Calculations with LDA in ABINIT 10.8.3 are used to find the biaxial strain in the (0001) plane at which the minimum direct gap of NaLi5P2 (P3m1) comes to 1.646 eV, within 0.010 eV. The atomic positions and cell shapes were taken from PBEsol relaxations done beforehand. The available runs cover -2, -1, 0, +1 and +2 % and nothing in between.

A first run at 0 % returns 1.614 eV. The value is below the target. One point gives no direction, so we try +1 % next and get 1.671 eV. Between 0 % and +1 %, neighbours among the available settings, the results bracket the target of 1.646 eV without either landing inside the tolerance. +1 % comes closest, at 1.671 eV. Linear interpolation places the target at about +0.6 %.